### Pressure and the mean nearest-neighbour distance of InSb (zinc blende)

The pressure is sought at which the mean nearest-neighbour distance of InSb (zinc blende) comes to 2.84 Å, within 0.01 Å. The mean nearest-neighbour distance is calculated with r2SCAN in VASP 6.6.1. Runs can be made only at 0, 2, 4 and 8 GPa.

Starting at 4 GPa: 2.77 Å.

The value so far is too low. Since pressure usually brings the atoms closer together, the next setting is 0 GPa, on the side this indicates. It gives 2.84 Å.

This is close enough to the target, and the search ends here after two runs.